**Determination of the biaxial strain in the (0001) plane at which InTe (P-6m2) attains a prescribed mean nearest-neighbour distance**

The question addressed here is which biaxial strain in the (0001) plane yields a mean nearest-neighbour distance of 2.8162 Å for InTe (P-6m2), within 0.0010 Å. It is answered by PBE+D3(BJ) calculations in VASP. Runs are possible at -1.5, -0.75, 0, +0.75 and +1.5 % only, and no other settings were considered.

At +1.5 %, a value of 2.8352 Å is obtained. It is known that stretching a crystal usually moves its atoms apart. With the value so far too high, 0 % was therefore calculated next, giving 2.8253 Å. A straight line through the last two results reaches the target at about −1.38 %. The nearest available setting, −1.5 %, gives 2.8159 Å. The result therefore agrees with the target of 2.8162 Å within the tolerance, so no further runs were made. In total, three runs were required.